### Bismuth-doped crystals that contain selenium: picking a crystal by its maximum gap near the Fermi level

We search 12 bismuth-doped crystals that contain selenium for a maximum gap near the Fermi level of 0.869 eV within 0.040 eV, computing one candidate at a time with PBEsol in GPAW.

We start from known values. The next table gives the distance to the site's neighbours of each candidate from earlier work.

```json
[
  {"candidate": "ZrHfTiSe6", "crystal structure": "–", "defect": "Bi-doped, sheet, cell of 36 atoms", "mean distance to neighbours (Å)": 2.8664},
  {"candidate": "Li2HfPbSe4", "crystal structure": "Pmm2", "defect": "Bi-doped, cell of 32 atoms", "mean distance to neighbours (Å)": 2.7922},
  {"candidate": "Al2TeSe", "crystal structure": "–", "defect": "Bi-doped, sheet, cell of 36 atoms", "mean distance to neighbours (Å)": 2.7006},
  {"candidate": "Cd4Te3Se", "crystal structure": "P-43m", "defect": "Bi-doped, cell of 32 atoms", "mean distance to neighbours (Å)": 2.8116},
  {"candidate": "Cd2SeS", "crystal structure": "R3m", "defect": "Bi-doped, −3% biaxial strain in the (0001) plane, cell of 28 atoms", "mean distance to neighbours (Å)": 2.7874},
  {"candidate": "HfSe2", "crystal structure": "–", "defect": "Bi-doped, sheet, cell of 36 atoms", "mean distance to neighbours (Å)": 2.8665},
  {"candidate": "Ge3TeSeS", "crystal structure": "P3m1", "defect": "Bi-doped, cell of 24 atoms", "mean distance to neighbours (Å)": 2.7743},
  {"candidate": "Cd4Se3S", "crystal structure": "R3m", "defect": "Bi-doped, cell of 32 atoms", "mean distance to neighbours (Å)": 2.8039},
  {"candidate": "ZnHgSiSe4", "crystal structure": "I-4", "defect": "Bi-doped, cell of 35 atoms", "mean distance to neighbours (Å)": 2.7311},
  {"candidate": "K2CdSe2O6", "crystal structure": "R-3m", "defect": "Bi-doped, cell of 44 atoms", "mean distance to neighbours (Å)": 2.0027},
  {"candidate": "CdPbSeS", "crystal structure": "R3m", "defect": "Bi-doped, cell of 28 atoms", "mean distance to neighbours (Å)": 2.9084},
  {"candidate": "CdPbSe2", "crystal structure": "R-3m", "defect": "Bi-doped, cell of 28 atoms", "mean distance to neighbours (Å)": 2.9633}
]
```

Past results for bismuth-doped crystals that contain selenium guide the search. In these crystals a larger distance to the site's neighbours mostly means a smaller maximum gap near the Fermi level. The first candidate is Bi-doped Li2HfPbSe4, and its maximum gap near the Fermi level comes out as 0.503 eV. The value is too low. Next is Bi-doped Al2TeSe, whose distance to the site's neighbours of 2.7006 Å is smaller, and the result is 1.223 eV. A straight line through the last two results puts the target at a distance to the site's neighbours of about 2.7456 Å. Of the candidates left, Bi-doped ZnHgSiSe4 comes nearest with 2.7311 Å, and it gives 0.867 eV. That matches the target of 0.869 eV, and the search ends after three runs.